# Finding the biaxial strain in the (11-20) plane that gives HfZn2SnO6 (R3) the wanted mean nearest-neighbour distance

Using PBEsol in GPAW, we look for the biaxial strain in the (11-20) plane at which HfZn2SnO6 (R3) has a mean nearest-neighbour distance of 1.9944 Å, give or take 0.0009 Å. Calculations are only available at the following settings: -2.4, -1.2, 0, +1.2 and +2.4 %.

Our first run is at 0 % and gives 2.0018 Å. So far the result is too high. We know that stretching a crystal usually moves its atoms apart, and that points the search toward -1.2 %. The run with -1.2 % gave 1.9939 Å. That is inside the tolerance for a target of 1.9944 Å, so we stop after two runs.